At what share of Zr replaced by Al does the density of states near the Fermi level of ZrRu (CsCl type) come to 0.603 states/eV per atom, within 0.020 states/eV per atom? I answered this with AM05 calculations in Quantum ESPRESSO 7.5. Prior to the calculations reported here, each structure was relaxed with PBEsol. The calculations were limited to the settings 0, 33.3, 66.7 and 100 %. Any answer therefore refers to one of these values rather than to a point in between.

The first run, at 0 %, gives 0.354 states/eV per atom.

The first run used the setting at one end of the available range, and the value it gave was too low. This meant that only the settings on one side of it were left to try, so the next run used 66.7 %, which gave 0.601 states/eV per atom. This is within the tolerance, so the search ended here.